### Screening crystals that contain iodine by density of states near the Fermi level

The question is which of 9 crystals that contain iodine has a density of states near the Fermi level of 0.93 states/eV per atom, within 0.02 states/eV per atom. The density of states near the Fermi level is calculated with optB88-vdW in SIESTA, one candidate at a time. The crystal structures used here had been relaxed beforehand with rev-vdW-DF2.

What is known beforehand is the mean atomic mass of each candidate, as given below.

\begin{tabular}{lrr}
\hline
candidate & structure & mean atomic mass (u) \\
\hline
WAsI & P-6m2 & 128.6 \\
WSbI & P-6m2 & 144.2 \\
NbSbI & P-6m2 & 113.9 \\
VAsI & P-6m2 & 84.3 \\
RuAsI & P-6m2 & 101.0 \\
CrSbI & P-6m2 & 100.2 \\
MoSbI & P-6m2 & 114.9 \\
Cr2SeI2O & Pmm2 & 75.5 \\
MoAsI & P-6m2 & 99.3 \\
\hline
\end{tabular}

Earlier results for crystals that contain iodine point to a tendency for the density of states near the Fermi level to be higher when the mean atomic mass is higher, and the search makes use of this. First to be calculated is NbSbI, which comes out at 0.62 states/eV per atom. As the result is too low, the search moves to a higher mean atomic mass and takes WSbI (144.2 u), which comes out at 0.93 states/eV per atom. With this the result falls inside the tolerance, which identifies the crystal that was looked for.